**Screening of crystals that contain phosphorus by transverse speed of sound**

The task is to find which of 12 crystals that contain phosphorus has a transverse speed of sound of 3.423 km/s, within 0.080 km/s. The transverse speed of sound is calculated for one candidate at a time with PBEsol in VASP 6.6.1. The table below lists the volume per atom of the candidates, taken from previous calculations.

| candidate | structure | volume per atom (Å³) |
|---|---|---|
| Al6SbAs4P | C222 | 23.44 |
| Al3GaP4 | P-43m | 20.39 |
| Cs3P2Cl9 | P-3m1 | 28.71 |
| Al2GaSb2P | P3m1 | 25.93 |
| Y4SbP3 | Pm-3m | 23.73 |
| Zn3Al3AsP2S3 | Cm | 20.24 |
| Li3PO4 | I-42m | 9.62 |
| Al3BAs2P2 | Pm | 19.08 |
| Sc2SbP | P4/mmm | 21.43 |
| AlIn4P5 | I-4m2 | 24.31 |
| Al2InPN2 | P3m1 | 15.17 |
| In4SbP2N | Pmm2 | 24.29 |

In earlier work on crystals that contain phosphorus, crystals with a larger volume per atom have mostly shown a lower transverse speed of sound. The next candidate is chosen with this in mind.

The first calculation, for Y4SbP3, yielded 3.288 km/s.

As the value is too low, the search moved to a smaller volume per atom, choosing Al6SbAs4P (23.44 Å³). The calculation gave 3.240 km/s.

The rule of thumb did not hold for Al6SbAs4P, whose result lies further from the target. The volume per atom alone is not decisive, so the search proceeds. As the value is too low, the search moved to a smaller volume per atom, choosing Sc2SbP (21.43 Å³). The calculation gave 3.178 km/s.

For Sc2SbP, the result moved in the wrong direction. This shows that the volume per atom is not all that matters. The search continues with the remaining candidates. As the value is too low, the search moved to a smaller volume per atom, choosing Zn3Al3AsP2S3 (20.24 Å³). The calculation gave 3.354 km/s.

The result matches the target of 3.423 km/s, so this is the crystal that was looked for. The search took four runs.